Calculations with LDA, run in CP2K 2026.2, are used to find the biaxial strain in the (001) plane that brings the band gap of KLaSn2O6 (P4/mmm) to 0.64 eV, allowing 0.02 eV either way. The structures used here come from an earlier relaxation with r2SCAN, a different method from the one used for the values. Any answer has to come from a short list, since runs are available at 0, +1, +2 and +3 % and nowhere in between.

Starting at +2 %, we obtain 0.79 eV.

So far the value is too high, and with a single run there is no telling which direction helps. At +3 %, the second run gives 0.64 eV. Close enough to the target of 0.64 eV, that result ends the search.